For TiVN2 (R-3m), we search for the biaxial strain in the (0001) plane that gives a volume per atom of 8.80 Å³, within 0.01 Å³, using PBEsol as implemented in VASP 6.6.1. We compute this quantity only at -2.25, -1.5, -0.75 and 0 %.

The search begins at 0 %, which yields 8.87 Å³. The value so far is too high. Since stretching a crystal usually gives it more volume, the next run uses −0.75 %, which gives 8.80 Å³. We reach the target at −0.75 %, where the calculation gives 8.80 Å³.